Using strain along [010] under uniaxial stress to adjust the volume per atom of TiTa2Si6 (C222)

For TiTa2Si6 (C222), the volume per atom depends on the strain along [010] under uniaxial stress. We look for the setting that gives 14.114 Å³, within 0.020 Å³, using PBEsol in GPAW. Only a fixed set of settings can be run: -3, -2, -1 and 0 %.

A first calculation at -2 % gives 14.000 Å³. Here the result is too low. Since stretching a crystal usually gives it more volume, we can tell where to look rather than guess. The next run uses 0 %, and it yields 14.200 Å³. Following the straight line through the last two runs leads to about -0.9 %. So the next run is at -1 %, which yields 14.101 Å³. The result lies within the tolerance, so no further runs are needed.